Which biaxial strain in the (0001) plane brings the minimum direct gap of GaAlN2 (P3m1) to a set value

We look for the biaxial strain in the (0001) plane that brings the minimum direct gap of GaAlN2 (P3m1) to 2.924 eV, allowing a deviation of 0.020 eV. The runs are r2SCAN calculations carried out in the unnamed code. All structures had been relaxed with PBEsol before the properties were calculated with a different method. Calculations are available only at -3, -1.5, 0, +1.5 and +3 %, so the answer has to be chosen from among these settings.

We begin at 0 % and obtain 3.214 eV. That lies above the target. To learn which way to move, we add a run at -1.5 %, which gives 3.260 eV. That step went the wrong way, so the next run is at +3 %, in the opposite direction, and gives 2.913 eV. Since this lies within the tolerance of the target value, we stop here, having made three runs in total.